Goal: find, among 15 crystals that contain germanium, a crystal whose minimum direct gap is within 0.20 eV of 2.43 eV. The minimum direct gap of each candidate is calculated separately with SCAN in GPAW 26.7.0. The geometries come from a prior relaxation with r2SCAN.

Known values of mean atomic mass for all candidates:

<table>
<tr><th>candidate</th><th>structure</th><th>mean atomic mass (u)</th></tr>
<tr><td>SiGe</td><td>zinc blende</td><td>50</td></tr>
<tr><td>SiGeN2O</td><td>Cc</td><td>29</td></tr>
<tr><td>TiPtGe</td><td>half-Heusler</td><td>105</td></tr>
<tr><td>BaGeF6</td><td>R-3m</td><td>40</td></tr>
<tr><td>Ge3SnO8</td><td>P2/m</td><td>39</td></tr>
<tr><td>GeSnSe2</td><td>Cmc2_1</td><td>87</td></tr>
<tr><td>SiGe</td><td>P3m1</td><td>50</td></tr>
<tr><td>SiGe3</td><td>P-6m2</td><td>61</td></tr>
<tr><td>GeC5</td><td>P3m1</td><td>22</td></tr>
<tr><td>GeO2</td><td>rutile</td><td>35</td></tr>
<tr><td>SiGeO4</td><td>P1</td><td>27</td></tr>
<tr><td>MgGe3O7</td><td>C2</td><td>32</td></tr>
<tr><td>Cs2GeH6</td><td>Fm-3m</td><td>38</td></tr>
<tr><td>Ge2SnO6</td><td>C222</td><td>40</td></tr>
<tr><td>Ge2SnS2O4</td><td>P1</td><td>44</td></tr>
</table>

Among crystals that contain germanium, a higher mean atomic mass has mostly gone with a smaller minimum direct gap in earlier results, and the search uses this as a guide.

1. The search begins with Ge3SnO8, which gives 1.85 eV.
2. The result falls short of the target. Moving to a lower mean atomic mass, we take MgGe3O7 (32 u), which gives 3.67 eV.
3. A straight line through the last two results puts the target at a mean atomic mass of about 37 u. Of the remaining crystals, Cs2GeH6 comes nearest (38 u) and gives 2.31 eV.

The search therefore ends: this is the crystal sought.